The question here is which of 11 crystals that contain oxygen has a band gap of 4.23 eV, to within 0.20 eV. I calculated the band gap of the candidates one after another with r2SCAN, using the unnamed code. All calculations start from structures that I relaxed previously with r2SCAN+rVV10. I list below the mean atomic mass of each candidate, which is known in advance.

\begin{tabular}{lr}
\hline
candidate & mean atomic mass (u) \\
\hline
MgGeSn4O6 (Pmm2) & 56 \\
W3MoO8 (P-6m2) & 65 \\
CrH2O2 (Cmc2\_1) & 17 \\
SeO2 (P2\_12\_12\_1) & 37 \\
HfNb2GeO8 (Pmm2) & 47 \\
GeSn3O4 (P4mm) & 62 \\
ZnMoO4 (C2/c) & 38 \\
CoMoTeO6 (P2\_12\_12) & 42 \\
CO2 (Pa-3) & 15 \\
SnO (Pmn2\_1) & 67 \\
CaO (rock salt) & 28 \\
\hline
\end{tabular}

Earlier results for crystals that contain oxygen show that those with a higher mean atomic mass mostly have a smaller band gap. I used this trend to guide the choice of candidates.

1. The search opened with ZnMoO4, which yielded 2.97 eV.
2. With the result too low, I selected CaO, which has a lower mean atomic mass of 28 u. It yielded 4.20 eV.

With this result inside the tolerance, I identified this crystal as the one sought.